Selecting from crystals of space group P-6m2 that contain iridium by elastic constant C13

The question is which of 12 crystals of space group P-6m2 that contain iridium reaches an elastic constant C13 of 112.0 GPa, with a tolerance of 4.0 GPa. PET-OMat-S calculations in UPET 0.3.1 test one candidate at a time.

From earlier calculations, the mean nearest-neighbour distance of every candidate is already known.

| candidate | mean nearest-neighbour distance (Å) |
|---|---|
| Pd2Ir2SiGe | 2.54 |
| NiIr5 | 2.66 |
| Ir9Mo | 2.72 |
| NiPd2IrGe2 | 2.52 |
| PdIr4Si | 2.55 |
| NiIrRu2 | 2.60 |
| Cu6RhIr | 2.59 |
| Co2NiIr | 2.50 |
| Ir4SiGe | 2.54 |
| NiIr11 | 2.70 |
| VIr6Re | 2.70 |
| Ir3Ru3W2 | 2.71 |

Earlier results for crystals of space group P-6m2 that contain iridium show that those with a larger mean nearest-neighbour distance mostly have a higher elastic constant C13, and this guides the choice.

Calculated first, Ir3Ru3W2 gives an elastic constant C13 of 180.7 GPa.

Too high, so the search moves to a smaller mean nearest-neighbour distance. PdIr4Si, at 2.55 Å, gives 151.9 GPa.

The result is too high. Next is Co2NiIr, whose mean nearest-neighbour distance is smaller at 2.50 Å, and it gives 111.6 GPa.

This crystal meets the target within the tolerance, which ends the search.